Calculations with LDA, run in PySCF, are used to find the number of layers that brings the ionisation energy of SnSe2 (CdI2 type) to 6.032 eV, allowing 0.008 eV either way. Each structure had first been relaxed with PBE+D3(BJ), a separate method from that used for the calculations themselves. The calculations can only be run at a fixed set of settings, however: 1, 2, 3 and 4 layers.

The opening run is made at 2 layers and returns 6.085 eV. So far the value is too high, and with a single run there is no telling which direction helps. At 3 layers, the second run gives 6.034 eV. This falls within the tolerance of the target, and the search ends after two runs.